The question is at which biaxial strain in the (100) plane the volume per atom of La2CuRuSb4 (P-4m2) reaches 25.36 Å³, within 0.03 Å³. I answered it with PBE calculations in VASP. We can only run at -1, -0.5, 0, +0.5 and +1 %, which means the closest match among those is the best we can report.

First run: 0 %, giving 25.49 Å³.
The value so far is too high. Since stretching a crystal usually gives it more volume, the next setting to try is -1 %, which gave 25.23 Å³.
From the last two runs, a linear estimate gives about -0.50 %. The next run is at -0.5 %, the closest setting available, and it gives 25.36 Å³.
Good enough, as it's inside the tolerance, and the search ends there.

Below is the full list of runs, in the same order as they were carried out.

| strain (%) | volume per atom (Å³) |
|---|---|
| 0 | 25.49 |
| -1 | 25.23 |
| -0.5 | 25.36 |